The runs below search 13 crystals of three elements for one with an effective electron mass of 0.469 mₑ, within 0.020 mₑ. Candidates are taken in turn, and each is calculated with LDA (VWN) in FLEUR. Structural relaxation was done in a separate, earlier step with r2SCAN, and the values here were computed on the resulting structures. Earlier calculations supply the band gap of the candidates, and the table below gathers these values.

| candidate | band gap (eV) |
|---|---|
| SiPb2O4 (I4/mmm) | 1.100 |
| Ca3SeO2 (P-3m1) | 1.168 |
| B3AsP2 (P3m1) | 1.032 |
| CaMg2Bi2 (P-3m1) | 0.438 |
| Sr2Cl2O (Cmmm) | 3.243 |
| CsLaS2 (R-3m) | 2.313 |
| Si3SnO8 (C2/m) | 3.403 |
| CsHgF3 (cubic perovskite) | 0.428 |
| TaFeSb (half-Heusler) | 0.818 |
| Ba3SeO2 (P-3m1) | 1.356 |
| GaBP2 (P3m1) | 0.321 |
| Tl3SbBr6 (Fm-3m) | 0.794 |
| ZrHf2O6 (P-3m1) | 3.390 |

Among crystals of three elements, earlier results indicate that a larger band gap mostly goes with a larger effective electron mass, so the search was steered by the band gap of each candidate. The search begins with B3AsP2, and the calculation gives 0.310 mₑ. The value falls short, so CsLaS2 is calculated next, as its band gap of 2.313 eV is larger. This gives 0.581 mₑ. The result is too high. A crystal with a smaller band gap is chosen next, namely Ba3SeO2, with 1.356 eV, and the calculation gives 0.475 mₑ. That result matches the target of 0.469 mₑ, so this crystal is the one that was sought.